The aim was a density of 3.57 g/cm³ for SiO2 (P4_12_12), within 0.08 g/cm³, by adjusting the share of Si replaced by Ge. All runs were r2SCAN calculations in VASP. We can run at 0, 25, 50, 75 and 100 %, but not at anything in between or beyond those.

A first calculation at 100 % came out at 3.94 g/cm³. The first run used a setting at one end of the range, and its result was too high. That leaves only the settings on one side, so I tried 50 % next, which gave 3.18 g/cm³.

Drawing a straight line through the last two results gives about 76 % for the target. The closest setting I could use was 75 %, and there the result was 3.56 g/cm³. That falls within the tolerance, so no further runs were needed.